For PbTiO3 (P4mm), the question is which biaxial strain in the (110) plane gives a volume per atom of 12.787 Å³ within 0.030 Å³. It is answered with PBEsol calculations, run in GPAW. Calculations can be run only at the settings -1.6, -0.8, 0, +0.8 and +1.6 %, so the answer has to be taken from among these values.

The result of the first run, at 0 %, is 12.642 Å³. Here the value is too low, and stretching a crystal usually gives it more volume. This points to +0.8 % as the next setting, which yields 12.790 Å³. The result lies within the tolerance, and the search stops here.